Minimum direct gap of MgAg2SiS4 (I-4) as a function of biaxial strain in the (001) plane

We look for the biaxial strain in the (001) plane that brings the minimum direct gap of MgAg2SiS4 (I-4) to 1.869 eV (tolerance 0.006 eV), calculating with PBEsol in VASP. Settings available for runs: 0, +1.5, +3 and +4.5 %. Intermediate values are not covered.

Starting at 0 %, the result is 1.898 eV.

+1.5 % is tried next and gives 1.866 eV. It was the only direction left, because the first run used an extreme setting and its value was too high.

This matches the target of 1.869 eV within tolerance. The search stops after two runs.